At which thickness of a film with (0001) faces does the ionisation energy of Li2MnO2 (P-3m1) reach 1.73 eV, within 0.01 eV? We answered this with calculations using PW91 in SIESTA 5.4.2. The geometries used here come from earlier relaxations with PBEsol. Calculations are available only at 5.2, 10.5, 15.7 and 20.9 Å, so the answer is limited to these settings.

A first calculation at 15.7 Å yields 1.66 eV. This is too low, and since one run does not show which way to go, we made a second run at 20.9 Å, which gives 1.65 eV.

The value moved away from the target, and the next run was therefore at 10.5 Å, on the opposite side. It gives 1.68 eV. The change was in the right direction but too small, and the next run, at 5.2 Å, goes further. It gives 1.73 eV. The target, 1.73 eV, is thus reached within the tolerance after four runs, and the search ends.